We searched for the pressure that brings the band gap of GeO2 (rutile) to 1.89 eV within 0.03 eV, using PBEsol in Quantum ESPRESSO. We can run at 0, 3, 6, 9 and 12 GPa and at no other setting.

At 0 GPa, the starting value is 1.59 eV. Since the first run was already at an end of the range and came out too low, all remaining settings lie on one side. 6 GPa is next and gives 1.89 eV. This lies close enough to the target of 1.89 eV, and the search is complete after two runs.